This search looks for the pressure at which the band gap of GaIn3Se2S2 (P3m1) comes to 1.192 eV, within 0.010 eV, using r2SCAN+rVV10 in VASP. All calculations use structures relaxed beforehand with PBE+D3(BJ). Only the settings 0, 1.5, 3 and 6 GPa are available for runs.

At 0 GPa, the first calculation yields 0.959 eV.
The first run uses a setting at the end of the available range and gives a value that is too low. Only settings on one side remain, so the next run uses 1.5 GPa, which gives 0.996 eV.
The last step moved in the right direction but not far enough, so the next run goes further, to 3 GPa. It gives 1.077 eV.
The last two runs, joined by a straight line, point to roughly 5.1 GPa. At 6 GPa, the nearest available setting, the result is 1.198 eV.
That is within the tolerance, which ends the search after four runs.